### Target density for Rh (fcc): search over the pressure

We search for the pressure that brings the density of Rh (fcc) to 12.907 g/cm³ ± 0.020 g/cm³. All runs use PET-OMAD-S in UPET 0.3.1. The choice of setting is limited to 0, 2, 4, 6 and 8 GPa.

At 2 GPa, the first run gives 12.783 g/cm³. The value so far is too low. Since pressure raises the density, the next setting is 6 GPa. It gives 12.958 g/cm³. A linear estimate from the last two runs puts the target near 4.8 GPa. We run at 4 GPa, the closest setting, and get 12.876 g/cm³. 4 GPa and 6 GPa are neighbours, and the target of 12.907 g/cm³ falls between their results. Neither is within the tolerance. No setting meets the target. The nearest result is 12.876 g/cm³, from 4 GPa. Linear interpolation puts the target at about 4.8 GPa.